Calculations with PBE in VASP tell us at which pressure the mean nearest-neighbour distance of K2TaNbO6 (P4/mmm) equals 2.179 Å within 0.003 Å. The available runs use 0, 5, 10 and 15 GPa, and nothing lies in between.

We start at 10 GPa and obtain 2.142 Å.

The current result is too low. Since pressure usually brings the atoms closer together, the next run moves to 5 GPa, which gives 2.159 Å.

From a straight line through the last two points, the target lies at about -0.9 GPa. The nearest setting, 0 GPa, gives 2.178 Å.

This meets the target of 2.179 Å within the tolerance, after three runs in total.